This search covers 11 crystals of four elements. The goal is a degree of spin polarisation near the Fermi level of 36 % within 3 %, and candidates are calculated one after another using r2SCAN in VASP. Keep in mind that the geometries come from an earlier relaxation with PBE.

The table below gives the known mean atomic mass of each candidate.

| candidate | structure | mean atomic mass (u) |
|---|---|---|
| Al3CoPtRh | P4mm | 73 |
| Mn2Fe3CoNi4 | P4mm | 57 |
| MnNiPdPt | Pmmm | 104 |
| Ca2TiCrO6 | P4/mmm | 28 |
| Ba2TaRuO6 | Fm-3m | 65 |
| Ba2VNiO6 | P4/mmm | 48 |
| In2CuSnO6 | P-6m2 | 51 |
| LiTiPbH6 | F-43m | 30 |
| Co2Cu4PdPt | P4mm | 84 |
| Ti2Co5NiW2 | P4/mmm | 82 |
| FeNi2TeO6 | R3 | 40 |

Among crystals of four elements, a higher mean atomic mass has mostly gone with a lower degree of spin polarisation near the Fermi level in earlier results, and this guides which candidate to try next.

Starting with In2CuSnO6, we obtain 54 %.

To bring the value down toward the target, we try a higher mean atomic mass. Ba2TaRuO6, at 65 u, gives 100 %.

Ba2TaRuO6 went the wrong way, contrary to the rule of thumb. Clearly the mean atomic mass does not decide everything here, and we carry on. Since the value is too high, the next choice is MnNiPdPt, whose mean atomic mass of 104 u is higher. It yields 37 %.

That result is within the tolerance, so this crystal is the one sought.